From a pool of 11 crystals that contain gold, one candidate at a time is calculated with PET-OMat-S in UPET, with the goal of finding a minimum optical phonon frequency of 11 cm⁻¹ to within 2 cm⁻¹. The table below gives the bulk modulus of each candidate, taken from previous calculations.

| candidate | bulk modulus (GPa) |
|---|---|
| Au2GeTe3 (Imm2) | 47 |
| CoAgAu2 (C2/m) | 119 |
| RbTl6Au4 (P-6m2) | 34 |
| Rb2InAuI6 (P4/mmm) | 19 |
| InCuAuBi (P3m1) | 70 |
| HfAu2S3 (Cc) | 6 |
| LiInCuAu (F-43m) | 80 |
| Au2SiS3 (Cc) | 16 |
| Au4W (I4/m) | 162 |
| Ni2AuPtSi2 (P3m1) | 138 |
| AuRuGe2 (Pmn2_1) | 126 |

For crystals that contain gold, earlier data suggest that the minimum optical phonon frequency is mostly higher where the bulk modulus is higher, which is used to direct the search.

The first candidate, AuRuGe2, gives a minimum optical phonon frequency of 53 cm⁻¹. Since the result lies above the target, the next candidate should have a lower bulk modulus. The choice is RbTl6Au4 (34 GPa), giving 17 cm⁻¹. A linear estimate from the last two results suggests that the target corresponds to a bulk modulus near 19 GPa. The nearest remaining candidate is Rb2InAuI6, with 19 GPa, which yields 11 cm⁻¹. This crystal therefore meets the criterion of 11 cm⁻¹, and the search concludes after three runs.